Band gap of ScGe2SbTe5 (P3m1) as a function of biaxial strain in the (0001) plane, and where it meets the target

At what biaxial strain in the (0001) plane does the band gap of ScGe2SbTe5 (P3m1) come to 0.349 eV, within 0.005 eV? The runs below, done with rev-vdW-DF2 in VASP, answer this. Keep in mind that we can run it at 0, +1, +2 and +3 %, and at no other setting.

Starting at 0 %, the result was 0.421 eV. Next comes +2 %, with a result of 0.347 eV. The reason for this choice is that the first run, at an end of the available settings, gave a value that was too high, which leaves only one side open. That meets the target within the tolerance, so there was no need to go further. In all, the search used two runs.